The formation energy of 12 crystals of space group C2 is calculated one by one with PBEsol (unnamed code) until one reaches -1.198 eV/atom within 0.060 eV/atom. Table of candidates with mean atomic mass, known in advance:

```
candidate     mean atomic mass (u)
Ge2CO6                          28
LaYTa2O8                        60
TiTaSi2Ge2                      72
Zr6Hf4VAlN12                    63
Li2Al2SeS3                      30
Rb2Ag2SiGeO6                    49
Ge3SnS8                         49
SrCu2Pb3O6                      78
In2Cu2SeS3                      66
In5Sn                          115
ZnCd5Se6                        92
AuPdSn6Bi2                     143
```

Previous results for crystals of space group C2: higher mean atomic mass, mostly higher formation energy. Used to order the candidates.

Run 1, TiTaSi2Ge2: formation energy -0.500 eV/atom. Too high, so the search moves to a lower mean atomic mass. Ge3SnS8, with 49 u, gives -0.339 eV/atom. Away from the target with Ge3SnS8, contrary to what mean atomic mass suggested. Continuing the search. To bring the value down, the next candidate needed a lower mean atomic mass, so I took Ge2CO6 (28 u), which gave -1.438 eV/atom. Linear estimate puts the mean atomic mass at about 33 u, so Li2Al2SeS3 (30 u) is next. It gives -1.231 eV/atom. Accepted as the crystal looked for. Total: four runs.